Selecting among crystals of space group P3m1 by minimum direct gap

This section looks for one among 10 crystals of space group P3m1 with a minimum direct gap of 1.373 eV, within 0.070 eV. Candidates are calculated one at a time with rev-vdW-DF2 in CP2K. The following table collects known values. It lists the mean nearest-neighbour distance of each candidate, as found in earlier calculations.

| candidate | mean nearest-neighbour distance (Å) |
|---|---|
| SiGe3C4 | 1.85 |
| ScGaN2 | 2.01 |
| ScInN2 | 2.12 |
| CaAlSiH | 2.09 |
| Al5InSb6 | 2.72 |
| W4Te7Se | 2.73 |
| In4Se3S | 2.65 |
| ZrSn2Se3S3 | 2.67 |
| GaGe2SbS5 | 2.63 |
| ScAlN2 | 1.95 |

Earlier results for crystals of space group P3m1 show that those with a larger mean nearest-neighbour distance mostly have a smaller minimum direct gap. This guides the choice. The search begins with ScGaN2, which gives 2.080 eV. This lies above the target. A crystal with a larger mean nearest-neighbour distance is tried next: ScInN2, at 2.12 Å. The result is 1.348 eV. That matches the target. No further crystal needs to be checked.